# Determination of the biaxial strain in the (10-10) plane yielding a specified Drude plasma energy for Mg (hcp)

For Mg (hcp), the biaxial strain in the (10-10) plane that brings the Drude plasma energy to 7.938 eV within 0.010 eV was sought through calculations with PBEsol in Quantum ESPRESSO. Results can be obtained at 0, +1.5, +3 and +4.5 %, and at no other settings.

A first run was made at 0 % and gave 7.695 eV. Since the first run, at the outermost setting, gave too low a value, only one direction was left open. Accordingly, +1.5 % was examined next, and 7.782 eV was obtained.

According to a straight line through the two latest results, the target lies at about +4.2 %. At +4.5 %, the nearest possible setting, 7.936 eV was obtained. This result is within the tolerance, so the search was concluded.